The formation energy of crystals that contain zinc and the search for a target value

The aim is to find which of 8 crystals that contain zinc has a formation energy of 0.1785 eV/atom, within 0.0300 eV/atom. The formation energy is calculated for one candidate at a time with LDA in CP2K 2026.2.

Earlier calculations give the following values of mean nearest-neighbour distance for the candidates.

\begin{tabular}{lrr}
\hline
candidate & structure & mean nearest-neighbour distance (Å) \\
\hline
TiZn3 & Cu3Au type & 2.6962 \\
ZrZnO3 & R3c & 1.9915 \\
Mg3ZnSe4 & Cm & 2.4906 \\
ZnSeCl & P2\_1/m & 2.3356 \\
ZnSn & Pbca & 2.5967 \\
ZnNiSb & half-Heusler & 2.5161 \\
ZnSCl & P2\_1/m & 2.3529 \\
ZnHg2Te3 & Imm2 & 2.6755 \\
\hline
\end{tabular}

Among crystals that contain zinc, a larger mean nearest-neighbour distance has mostly come with a higher formation energy in earlier results. The search used this to decide which candidate to try.

1. The first candidate is ZnSeCl, and its formation energy comes out as -0.7845 eV/atom.
2. Too low, so a crystal with a larger mean nearest-neighbour distance is tried: ZnSn, at 2.5967 Å, which gives 0.1802 eV/atom.

The result matches the target of 0.1785 eV/atom within the tolerance, so this crystal is the one sought.